Search for the biaxial strain in the (110) plane that gives NbRh3 (Cu3Au type) a target density

The question is at which biaxial strain in the (110) plane the density of NbRh3 (Cu3Au type) reaches 11.005 g/cm³, within 0.050 g/cm³. Calculations with r2SCAN-L in VASP answer it. The set of accessible settings is limited to -3, -1.5, 0, +1.5 and +3 %.

At 0 %, the first run gives 11.334 g/cm³. Status: the value is too high. Known relation: stretching a crystal usually lowers its density. Next setting: +1.5 %. Result: 11.098 g/cm³. The target is still ahead in the same direction. The run at +3 % gives 10.859 g/cm³. The settings +1.5 % and +3 % are neighbours in the range. The target of 11.005 g/cm³ lies between their results. Neither result is within the tolerance. The closer one is +1.5 %, with 11.098 g/cm³. A straight line between the two results reaches the target at about +2.1 %.

Below, the runs are listed in the order in which they were carried out.

```
strain (%)  density (g/cm³)
0                    11.334
1.5                  11.098
3                    10.859
```